Using PBEsol in VASP 6.6.1, runs on AlGa3O6 (Cm) are made at several values of share of Ga replaced by Lu until the mean nearest-neighbour distance comes to 1.8570 Å, within 0.0030 Å. No settings other than 0, 33.3, 66.7 and 100 % could be computed in this series.

At 100 %, the result was 2.0102 Å. Because the first run was made at the extreme setting and its result was too high, the search can proceed in one direction only. The run at 33.3 % followed and gave 1.8650 Å.

The last step went in the right direction but not far enough. The next run, at 0 %, gave 1.8568 Å. The target is thus met within the tolerance, and the search concludes. Interpolation between the runs places exactly 1.8570 Å near 0.8 %.

A complete record of the runs, arranged in the order in which they were performed, is given below.

```json
[
  {"share replaced (%)": 100, "mean nearest-neighbour distance (Å)": 2.0102},
  {"share replaced (%)": 33.3, "mean nearest-neighbour distance (Å)": 1.8650},
  {"share replaced (%)": 0, "mean nearest-neighbour distance (Å)": 1.8568}
]
```